The aim is to find which of 10 crystals that contain silver has a bulk modulus of 87.4 GPa, within 5.0 GPa. The bulk modulus is calculated with PBE in Quantum ESPRESSO, one candidate at a time.

Values of the formation energy for the candidates are known from earlier calculations and are collected below.

| candidate | structure | formation energy (eV/atom) |
|---|---|---|
| CuAgCl2 | R3m | -0.42 |
| K4Ag2SbAs | Amm2 | -0.41 |
| Sr2AgAuBi2 | P-6m2 | -0.67 |
| Co3Ag | Cu3Au type | 0.35 |
| Li4AgCl5 | I4/mmm | -1.55 |
| Sc2CuAg | Heusler | -0.27 |
| AgAu | P4/mmm | -0.06 |
| ScAgF4 | R-3m | -2.88 |
| AgPt | P4/mmm | 0.05 |
| LiAgF2 | P3m1 | -1.91 |

Among crystals that contain silver, a higher formation energy has mostly gone with a higher bulk modulus in earlier results, and the search makes use of this.

The first candidate is K4Ag2SbAs, whose bulk modulus comes out as 18.2 GPa.

The result lies below the target, so the search turns to Co3Ag, whose formation energy of 0.35 eV/atom is higher. Its calculated value is 168.6 GPa.

Drawing a straight line through the two most recent results points to a formation energy near -0.06 eV/atom. Among the crystals left, AgAu, at -0.06 eV/atom, is nearest, and its result is 115.2 GPa.

The last two results, joined by a straight line, indicate a formation energy of about -0.27 eV/atom. The next candidate is therefore Sc2CuAg, whose formation energy of -0.27 eV/atom is closest, and the calculation gives 86.0 GPa.

That result is within the tolerance, so this is the crystal that was sought.